SiH9C3Cl (P2_1/m): setting the lattice parameter a by means of pressure

This section describes a search for the pressure that brings the lattice parameter a of SiH9C3Cl (P2_1/m) to 5.8783 Å, within 0.0100 Å. All runs use r2SCAN+D3(BJ) in the unnamed plane-wave code. Calculations are available only at the following settings: 0, 0.5, 1 and 1.5 GPa.

The search begins at 0 GPa, where the result is 6.1340 Å.

The present value is too high. As pressure usually shortens the lattice parameters, the appropriate next setting is 0.5 GPa. The calculation at this setting gives 6.0223 Å.

From the last two points, a linear estimate puts the target at roughly 1.14 GPa. Using 1 GPa, the nearest available setting, the calculation gives 5.9428 Å.

On a linear estimate from the last two runs, the target lies near 1.41 GPa. The closest setting available is 1.5 GPa, and the result there is 5.8797 Å.

As this lies within the tolerance, the search terminates here.